We want to find, among 11 sulfur-doped crystals that contain phosphorus, a crystal with a maximum gap near the Fermi level of 1.332 eV, allowing 0.030 eV either way. The maximum gap near the Fermi level is calculated one candidate after another with PBEsol in GPAW 26.7.0. The change in volume per atom of every candidate is already known from earlier calculations, and the values are collected in the following table.

| candidate | crystal structure | defect | change in volume (%) |
|---|---|---|---|
| B3PN2 | Cm | S-doped, cell of 36 atoms | 3.460 |
| AlInP2 | R3m | S-doped, cell of 28 atoms | 0.110 |
| Al2AsP | R3m | S-doped, cell of 28 atoms | −0.592 |
| Zn2PI | R3m | S-doped, cell of 28 atoms | −0.530 |
| B6AsP5 | Cm | S-doped, cell of 24 atoms | −0.244 |
| Al4AsP3 | R3m | S-doped, cell of 32 atoms | −1.234 |
| Al5AsP4 | I-4m2 | S-doped, cell of 30 atoms | −0.604 |
| AlP | zinc blende | S-doped, cell of 32 atoms | −0.574 |
| AlIn2AsP2 | I-4m2 | S-doped, cell of 30 atoms | −0.305 |
| AlIn3As2P2 | Cmm2 | S-doped, cell of 32 atoms | 0.187 |
| Al3In2As3P2 | R3m | S-doped, cell of 30 atoms | 0.096 |

Earlier results for sulfur-doped crystals that contain phosphorus show that change in volume per atom and maximum gap near the Fermi level mostly move in opposite directions, so that a larger change in volume per atom tends to go with a smaller value of maximum gap near the Fermi level. We use this to guide the choice among the candidates. The first candidate is S-doped B3PN2, and its maximum gap near the Fermi level comes out as 0.586 eV. We are below the target and therefore move to a smaller change in volume per atom. For S-doped AlIn3As2P2, at 0.187 %, we find 0.550 eV. Contrary to our rule of thumb, S-doped AlIn3As2P2 takes us further from the target. Clearly the change in volume per atom does not decide everything, and the search goes on. We are below the target and therefore move to a smaller change in volume per atom. For S-doped Al4AsP3, at −1.234 %, we find 1.304 eV. This crystal is therefore the one we were looking for.